Finding the biaxial strain in the (001) plane that gives Na12CuAgAu2O8 (Amm2) a desired minimum direct gap

For Na12CuAgAu2O8 (Amm2), the biaxial strain in the (001) plane is sought at which its minimum direct gap comes to 2.99 eV, within 0.01 eV, by means of HSEsol calculations performed with the unnamed code. Before these calculations were carried out, the crystal structures had been relaxed with a different method, PBE. Calculations are available only at -3, -2, -1 and 0 %, so the answer can be given only in terms of these settings.

The search begins at -3 %, where the calculation yields 3.03 eV. With the first run at one end of the range producing a value that was too high, only settings lying on one side were left to examine. Of these, -1 % came next, and the result was 2.96 eV. A linear estimate from the two latest runs gives about -1.9 % for the target, and the nearest available setting, -2 %, produces 2.99 eV. Since this agrees with the target of 2.99 eV within the tolerance, no further runs are needed.